Which of 11 crystals that contain zinc comes to a minimum direct gap of 1.93 eV, within 0.10 eV? Calculations with HSE06 in VASP, made one candidate at a time, answer this. I list below the formation energy of the candidates, as known from earlier calculations.

```
candidate,structure,formation energy (eV/atom)
CsZnAs,P-6m2,-0.516
MgZn2P2,P-3m1,-0.455
ZnSiO3,Amm2,-2.323
HfZnN2,I4_1/amd,-1.082
CdZnS2,I-42d,-0.836
ZnAlSbSe,R3m,-0.552
TaZn2N3,Cmc2_1,-0.605
ZnCd3TeSe2S,Amm2,-0.669
ZnAlNO,Pmc2_1,-1.614
MgZnS2,Pmc2_1,-1.239
Zn2TeSe,P-4m2,-0.720
```

For crystals that contain zinc, earlier results indicate that the minimum direct gap is mostly smaller where the formation energy is higher. I chose the candidates accordingly. I began with HfZnN2, which gave 2.89 eV. To bring the value down, I chose ZnCd3TeSe2S, whose formation energy is higher at -0.669 eV/atom. Its result was 0.91 eV. From the last two results, a linear estimate pointed to a formation energy of about -0.882 eV/atom. Among the remaining candidates, CdZnS2 was closest, with -0.836 eV/atom, and its result was 2.59 eV. A straight line through the last two results put the target at a formation energy of about -0.770 eV/atom. Of the remaining candidates, Zn2TeSe came nearest (-0.720 eV/atom) and gave 1.97 eV. That places the crystal within the tolerance, and the search among the candidates ended there.